## Matching of a target work function within a set of films with (001) faces

Calculations with PBE in SIESTA are used to find, among 15 films with (001) faces, a crystal whose work function equals 5.581 eV to within 0.100 eV. Only one candidate is calculated at a time.

Values of mean nearest-neighbour distance from earlier calculations are given below for all candidates.

| candidate | crystal structure | film | mean nearest-neighbour distance (Å) |
|---|---|---|---|
| VNi2(001) | Immm | 3.8 Å | 2.5319 |
| Hf2Cu(001) | I4/mmm | 16.8 Å | 2.8276 |
| ZnPt(001) | – | 7 Å, Pt at the surface | 2.5746 |
| CaSi(001) | Cmcm | 9.7 Å | 2.7637 |
| Sr3La3S2I10(001) | – | 9 Å, S at the surface | 3.1252 |
| Sn(001) | – | 8 Å, Sn at the surface | 3.1155 |
| InSn4(001) | – | 8 Å, In at the surface | 3.0961 |
| NiSi(001) | P2_13 | 8.9 Å | 2.3404 |
| AuPt3(001) | C2/c | 4.6 Å | 2.7347 |
| Mo(001) | bcc | 7.9 Å | 2.6644 |
| MgZnAlCu(001) | – | 7 Å, Zn at the surface | 2.5307 |
| MgZn2O3(001) | Immm | 4.5 Å | 2.1089 |
| RuSi(001) | P2_13 | 4.7 Å | 2.4071 |
| PdF2(001) | rutile | 8.7 Å | 2.0454 |
| TiAl2(001) | I4_1/amd | 18.1 Å | 2.7414 |

The choice of the next candidate was guided by earlier results for films with (001) faces, according to which the work function mostly falls as the mean nearest-neighbour distance rises.

For MgZn2O3(001), the first candidate, the work function is calculated to be 5.205 eV. As the value falls short of the target, a candidate with a smaller mean nearest-neighbour distance is chosen, namely PdF2(001) (2.0454 Å), which yields 5.534 eV. This is within the tolerance of the target, 5.581 eV, and this crystal is therefore identified as the one sought. The search ended after two runs.